Among 10 films with (10-10) faces, the search looks for one with a work function of 3.7 eV (within 0.1 eV). Each candidate is calculated separately with PBEsol in VASP.

The following table collects the mean nearest-neighbour distance of the candidates, as found in earlier calculations.

\begin{tabular}{lrrr}
\hline
candidate & crystal structure & film & mean nearest-neighbour distance (Å) \\
\hline
Pd6Si2Ge(10-10) & P-62m & 5.7 Å & 2.393 \\
WN(10-10) & wurtzite & 10.0 Å & 1.986 \\
InCuAuSn(10-10) & – & 7 Å, In at the surface & 2.627 \\
Pd3Te4S2(10-10) & – & 10 Å, S at the surface & 2.547 \\
Y(10-10) & hcp & 12.5 Å & 3.424 \\
PdSb(10-10) & NiAs type & 10.6 Å & 2.683 \\
ScAgGe(10-10) & P-62m & 9.8 Å & 2.671 \\
Pd2As(10-10) & P-62m & 5.8 Å & 2.503 \\
Mg(10-10) & hcp & 11.0 Å & 3.104 \\
Zn3SeO2(10-10) & – & 8 Å, Se at the surface & 2.022 \\
\hline
\end{tabular}

Among films with (10-10) faces, earlier results suggest that the work function mostly falls as the mean nearest-neighbour distance rises. The search uses this to choose the next candidate. First, Pd6Si2Ge(10-10) is calculated. Its work function is 4.8 eV. The last result is too high, so a crystal with a larger mean nearest-neighbour distance is next: Mg(10-10), whose mean nearest-neighbour distance is 3.104 Å. It gives 3.7 eV. This is the crystal that was looked for, found after two runs.